Which of these 11 crystals of space group Pnma has a minimum direct gap of 0.401 eV, to within 0.100 eV? We work through them one at a time with PBEsol in VASP 6.6.1. From earlier calculations we already know the formation energy of every candidate. Here they are:

| candidate | formation energy (eV/atom) |
|---|---|
| BaSi2 | -0.381 |
| CsPbBr3 | -1.429 |
| Ba2SnO4 | -2.295 |
| LaScSe3 | -1.893 |
| BiSbSe3 | -0.309 |
| BiSbTe3 | -0.124 |
| CsI3 | -1.067 |
| BiSbS3 | -0.346 |
| Ba2CdTe3 | -1.328 |
| CaZrS3 | -1.805 |
| SrCaSn | -0.716 |

Earlier results tell us that for crystals of space group Pnma, the minimum direct gap is mostly smaller when the formation energy is higher. That guides the choice here.

We begin with CsI3 and obtain 1.916 eV.

Above target, so we go to BiSbTe3, whose formation energy is higher at -0.124 eV/atom. Result: 0.368 eV.

This is within the tolerance, so the search ends with this crystal after two runs.